## Crystals of space group R3 screened by effective hole mass

Starting from 11 crystals of space group R3, candidates were calculated one by one with r2SCAN in VASP to find one with an effective hole mass of 1.790 mₑ, within 0.060 mₑ.

Earlier calculations had already given the band gap for every candidate, as shown in the following table.

| candidate | band gap (eV) |
|---|---|
| AlGa3S6 | 1.6 |
| Zr3Si3N8 | 2.9 |
| LaLuScAlO6 | 4.4 |
| Si5Ge2PbC4 | 0.3 |
| Zn2CdO3 | 0.6 |
| In5BN6 | 0.4 |
| Al5BN6 | 5.1 |
| LiSn2BiO6 | 2.6 |
| Al2Se3 | 1.6 |
| LuAl2InO6 | 3.5 |
| Ga5BN6 | 2.8 |

Among crystals of space group R3, a larger band gap mostly went with a larger effective hole mass in earlier results, and the search made use of this.

The search started from Al2Se3, which gave 1.263 mₑ. To raise the value, a larger band gap was needed. Zr3Si3N8, with a band gap of 2.9 eV, came next and gave 1.817 mₑ. With this, the crystal matching 1.790 mₑ had been found, after two runs.